### Effect of share of Se replaced by S on the lattice parameter a of TiPtTeSe3 (single layer)

Target: a lattice parameter a of 3.54 Å for TiPtTeSe3 (single layer), within 0.01 Å. Setting varied: share of Se replaced by S. Method: PBEsol in the unnamed plane-wave code. The data set covers 0, 33.3, 66.7 and 100 % and no other settings.

Run 1 is at 33.3 %. The result is 3.57 Å. This is too high. One run does not show which way to go, so a second run is made at 100 %. It gives 3.47 Å. By a straight line through the last two points, the target lies at about 53 %. Nearest setting: 66.7 %. Result: 3.54 Å. This matches the target of 3.54 Å within the tolerance. The search stops after three runs.

The runs are listed here in the order they were made.

| share replaced (%) | a (Å) |
|---|---|
| 33.3 | 3.57 |
| 100 | 3.47 |
| 66.7 | 3.54 |